### A crystal with a chosen elastic constant C11 among crystals that contain germanium

Among 8 crystals that contain germanium, one with an elastic constant C11 of 310.20 GPa is sought. The tolerance is 8.00 GPa. Candidates are calculated one after the other with WC in GPAW 26.7.0. The mean nearest-neighbour distance of every candidate is known from earlier calculations. It is listed below.

| candidate | structure | mean nearest-neighbour distance (Å) |
|---|---|---|
| BaGe2PbO6 | Fm-3m | 2.103 |
| GeSn | zinc blende | 2.647 |
| HfNiGe | half-Heusler | 2.513 |
| SiGe | zinc blende | 2.406 |
| TaGe | rock salt | 2.606 |
| Mg2Ge | antifluorite | 2.760 |
| SrGe2PbO6 | Fm-3m | 2.074 |
| Si3Ge | P-4m2 | 2.370 |

Among crystals that contain germanium, a larger mean nearest-neighbour distance mostly goes with a lower elastic constant C11. Earlier results show this. The choice of candidate follows from it.

HfNiGe is calculated first. Its elastic constant C11 is 271.50 GPa.

This lies below the target. The search moves to a smaller mean nearest-neighbour distance. The candidate is SiGe (2.406 Å), and it gives 137.75 GPa.

Against the rule of thumb, SiGe moved the value away from the target. The mean nearest-neighbour distance does not settle everything. The search carries on. Since the value is too low, we move to BaGe2PbO6, which has a smaller mean nearest-neighbour distance (2.103 Å). The result is 284.02 GPa.

The value falls short. A smaller mean nearest-neighbour distance should help. SrGe2PbO6 has 2.074 Å and gives 313.22 GPa.

The target is met by SrGe2PbO6, with 313.22 GPa. In all, four runs were made.